Setting the pressure so that Zr (hcp) has the required density

Find the pressure that brings the density of Zr (hcp) to 6.897 g/cm³ within 0.020 g/cm³. Calculations use PET-OMAD-S in UPET 0.3.1. The runs are restricted to 0, 2, 4 and 6 GPa, and no other settings are available.

A first calculation at 0 GPa yields 6.745 g/cm³. At present the value is too low. It is known that pressure raises the density, so the search moves to 2 GPa. This gives 6.897 g/cm³. That lies within the tolerance, and the search is complete after two runs.